# Adjusting biaxial strain in the (0001) plane to reach a chosen density in ZnCdTe2 (R3m)

The question was at which biaxial strain in the (0001) plane the density of ZnCdTe2 (R3m) came to 5.82 g/cm³, within 0.01 g/cm³. This was answered by vdW-DF-cx+U calculations in VASP. Runs were possible only at -3, -2, -1 and 0 %.

The first run, at -2 %, gave 5.93 g/cm³.
So far the result was too high. It is known that stretching a crystal usually lowers its density. On that basis -1 % was chosen next. It gave 5.85 g/cm³.
Still short of the target after a step in the right direction, so the setting was moved on to 0 %. Result: 5.78 g/cm³.
No setting met the target of 5.82 g/cm³. The neighbouring settings -1 % and 0 % bracketed it, but neither result was within the tolerance. The closest was -1 %, with 5.85 g/cm³. A straight line between the two results reached the target at about -0.6 %.